The task: find the strain along [010] under uniaxial stress at which W4Se5S3 (Cm) has a uniaxial stress of -3.36 GPa, give or take 0.60 GPa. Calculations with PBE+D3(BJ), run in VASP 6.6.1, will answer it. Before you choose, check which settings are available. The calculations exist only for -3, -1.5, +1.5 and +3 %.

Starting at +1.5 %, the result is 2.95 GPa. So far the value is too high. Since more stretching needs more tensile stress, the next setting should lie on the side this points to, so we try -3 %. It gives -7.16 GPa.

Next, we draw a straight line through the last two points. It meets the target near -1.3 %, so we run at -1.5 %, the closest setting, and get -3.35 GPa. Since this lies within the tolerance, no further runs are needed.